For TiH2 (I4/mmm), the elastic constant C12 depends on pressure. The aim is a value of 122.2 GPa, within 0.7 GPa. The calculations are done with PET-OMAD-S in UPET. The settings at which a calculation may be performed are restricted to 0, 3, 6, 9 and 12 GPa.

The first result is 98.2 GPa. It comes from the run at 0 GPa. An end setting was tried first, and the value was too low. The remaining settings all lie on one side of it. Next comes 3 GPa, which gives 111.0 GPa. Draw a straight line through the last two results. It meets the target near 5.6 GPa. The closest setting is 6 GPa, which gives 120.0 GPa. The last change helped but fell short. Continue in the same direction to 9 GPa. There the value is 121.8 GPa. The target is 122.2 GPa, and this is within the tolerance. We stop here.

All runs are collected in the table below. The order is the order of calculation.

```
pressure (GPa)  C12 (GPa)
0                    98.2
3                   111.0
6                   120.0
9                   121.8
```